Which of 13 crystals of space group I-4 has a band gap of 1.5 eV, within 0.1 eV? The band gap is calculated for one candidate at a time with PBE in VASP 6.6.1. The mean atomic mass of each candidate is already known and is listed below.

| candidate | mean atomic mass (u) |
|---|---|
| HfSnS4 | 70.9 |
| Ag2ReTcO8 | 52.2 |
| InTlCu2Se4 | 95.3 |
| BaCuSnTe4 | 118.6 |
| MgZnCdHgTe4 | 114.1 |
| Mg2SiSnN4 | 31.4 |
| GaPSe4 | 69.4 |
| ScAl2InN4 | 33.7 |
| MgZnCd2S4 | 55.3 |
| HfWS4 | 81.8 |
| ZnGaInTe4 | 108.6 |
| Mg2ZnHgTe4 | 103.1 |
| GaAuGeSe4 | 93.6 |

For crystals of space group I-4, earlier results indicate that the band gap is mostly smaller when the mean atomic mass is higher. The search makes use of this. A first calculation for BaCuSnTe4 yields 0.0 eV. The result lies below the target. Moving to a lower mean atomic mass, we calculate HfSnS4 (mean atomic mass 70.9 u) and find 1.5 eV. This crystal matches the target of 1.5 eV within the tolerance and is the one that was looked for.